**Finding the share of Ti replaced by Zr at which Sc4Ti3O12 (R-3) reaches a target volume per atom**

Question: at which share of Ti replaced by Zr does the volume per atom of Sc4Ti3O12 (R-3) reach 11.79 Å³, within 0.07 Å³? Calculations with PBE in VASP 6.6.1 answer it. Runs are possible only at 0, 33.3, 66.7 and 100 %.

We start at 33.3 % and get 11.50 Å³. The result falls short of the target. With one run the direction is unknown, so the next run uses 100 %, which gives 12.30 Å³.

A straight line through the last two results puts the target at roughly 57 %. At 66.7 %, the nearest setting available, the value is 11.78 Å³. With this result inside the tolerance, the search ends. It takes three runs in all.